We seek, among 11 crystals that contain lithium, a crystal whose band gap is 2.0 eV, to within 0.2 eV. Candidates are calculated one after another with LDA in PySCF. Before these calculations, the structures were relaxed with PBEsol.

The following table gives the known mean atomic mass of each candidate.

```
candidate              mean atomic mass (u)
Li2GeO3 (Cmc2_1)                      22.42
LiPd2Bi (Pm-3m)                      107.19
LiCl (rock salt)                      21.20
Li3BiSe3 (R3c)                        66.67
Li2TaNbO6 (R-3)                       38.37
Li3BiS3 (R3c)                         46.57
SrLi2SiO4 (P3_121)                    24.20
LiMgAs (half-Heusler)                 35.39
Li2O (antifluorite)                    9.96
LiAg3 (I4/mmm)                        82.64
Li3BiTe3 (R3c)                        87.51
```

Among crystals that contain lithium, a higher mean atomic mass has in earlier results mostly gone together with a smaller band gap. The search draws on this tendency.

The search starts with Li2GeO3. The result is 3.6 eV. The next candidate, Li3BiS3, has a higher mean atomic mass of 46.57 u, since the last result was too high. It gives 2.4 eV. Since the value is too high, the next candidate should have a higher mean atomic mass. For Li3BiSe3 (66.67 u), the result is 2.0 eV. The tolerance is satisfied. The search ends with this crystal.